We calculate the lattice parameter b of AuCl3 (P2_1/c) with r2SCAN+D3(BJ) in VASP 6.6.1 at several values of the pressure until it equals 10.5066 Å within 0.0500 Å. The search is restricted to the settings 0, 2, 4 and 8 GPa.

A first run at 2 GPa yields 10.6568 Å.
Value too high. Since pressure usually shortens the lattice parameters, next: 8 GPa, giving 10.0714 Å.
A straight line through the last two runs reaches the target near 3.5 GPa. The nearest available setting, 4 GPa, gives 10.4170 Å.
The search ends without a match. The results for 2 GPa and 4 GPa enclose 10.5066 Å, yet both miss the tolerance, 4 GPa being closer with 10.4170 Å. A straight line gives about 3.3 GPa.